The search covers 12 crystals that contain gallium. Target: a minimum direct gap of 2.2 eV, tolerance 0.1 eV. Each candidate is calculated separately with PBE in GPAW 26.7.0. For each candidate, formation energy is already available from earlier calculations:

\begin{tabular}{lrr}
\hline
candidate & structure & formation energy (eV/atom) \\
\hline
Na2LiGaAs2 & Cmce & -0.561 \\
Li2AlGaTe4 & I-4 & -0.677 \\
ScGaCu2O4 & P-3m1 & -1.816 \\
AlGaIn2S6 & P-6m2 & -0.606 \\
CsGaS2 & C2/c & -1.076 \\
Al3GaSb4 & P-43m & -0.174 \\
Ga4AsP3 & P-4m2 & -0.389 \\
LiGaSeS & I2\_12\_12\_1 & -0.974 \\
CaGa2Se4 & I-4 & -0.966 \\
Al3Ga2Sb5 & Cm & -0.174 \\
Ga3Fe & P4\_2/mnm & -0.245 \\
AlGa2SbAs2 & Cm & -0.304 \\
\hline
\end{tabular}

Guide for crystals that contain gallium: a higher formation energy mostly means a smaller minimum direct gap, according to earlier results.

Al3GaSb4 is calculated first. Its minimum direct gap is 0.7 eV. Since the value falls short of the target, LiGaSeS is chosen next for its lower formation energy of -0.974 eV/atom. Result: 2.4 eV. From a straight line through the two latest results, the target corresponds to a formation energy of about -0.880 eV/atom. The next candidate is CaGa2Se4, at -0.966 eV/atom, with a result of 2.2 eV. This crystal satisfies the requirement, so no further candidates are checked. Total: three runs.